I wanted to know at which thickness of a film with (110) faces the ionisation energy of GaAs (zinc blende) would come to 5.227 eV, within 0.020 eV. This was worked out with PBEsol calculations in VASP. Because runs were possible at 4, 8, 12.1 and 16.1 Å only, the search was restricted to this set of settings.

A first run was made at 12.1 Å. It gave 4.911 eV. The value was below the target. Since one run could not show the direction, a second run was made at 16.1 Å, which gave 4.898 eV. The last step had gone the wrong way, so the next run was made at 4 Å, on the other side. It gave 5.224 eV. The result was within the tolerance, and the search ended here after three runs.